This search uses LDA in GPAW to calculate the minimum direct gap of 11 crystals that contain zinc, one at a time, until one comes to 1.008 eV within 0.100 eV. For the record, PBE was used to relax the crystal structures before these values were calculated. For every candidate, the mean atomic mass is known in advance, as the table shows.

| candidate | mean atomic mass (u) |
|---|---|
| Zn4B3SbO10 (Cm) | 32.0 |
| Sr2ZnMoO6 (Fm-3m) | 43.3 |
| ZnBe3O4 (Amm2) | 19.6 |
| ZnHg2Te3 (C2) | 141.6 |
| Mg3Zn5O8 (Amm2) | 33.0 |
| ZnGeO2 (P3m1) | 42.5 |
| MgZnCd2O4 (P3m1) | 47.3 |
| Zn2GePbO6 (R3) | 50.7 |
| ZnGeP2 (I-42d) | 50.0 |
| ZnCd2S3 (Imm2) | 64.4 |
| Mg5Zn3SeS7 (P3m1) | 38.8 |

For crystals that contain zinc, earlier data suggest the mean atomic mass and the minimum direct gap mostly move in opposite directions: a higher mean atomic mass usually means a smaller minimum direct gap. This steers the search.

The first candidate is ZnHg2Te3, with a minimum direct gap of 0.789 eV.

Below target. Next is ZnCd2S3, chosen for its lower mean atomic mass (64.4 u), and it gives 0.982 eV.

This is the crystal we were looking for, found after two runs.